Among 9 crystals that contain oxygen, a crystal with a volume per atom of 11.25 Å³ (tolerance 0.20 Å³) is sought. Candidates are calculated one after the other with r2SCAN+D3(BJ) using the unnamed plane-wave code.

For each candidate, the mean atomic mass is available in advance, as shown below.

| candidate | structure | mean atomic mass (u) |
|---|---|---|
| H6C14SN2OF2 | P-1 | 11.09 |
| TaBO4 | I4_1/amd | 42.63 |
| SiO2 | CdI2 type | 20.03 |
| Zn2SiO4 | Pbam | 31.83 |
| MgBi2O6 | C2/m | 59.81 |
| AlGaAg2O4 | R-3m | 47.06 |
| Ba2ZrPdO6 | Fm-3m | 56.83 |
| KLiTa2O6 | Fm-3m | 50.39 |
| SnO2 | rutile | 50.24 |

Among crystals that contain oxygen, those with a higher mean atomic mass have mostly been found to have a larger volume per atom as well. The choice is guided accordingly. For KLiTa2O6, the first candidate, a volume per atom of 12.35 Å³ is calculated. As the value lies above the target, TaBO4 is selected, having a lower mean atomic mass of 42.63 u. It gives 8.79 Å³. A straight line through the last two results puts the target at a mean atomic mass of about 47.99 u. Of the candidates left, AlGaAg2O4 comes nearest, at 47.06 u. It gives 11.36 Å³. The target, 11.25 Å³, is met by this crystal, which is therefore the one sought.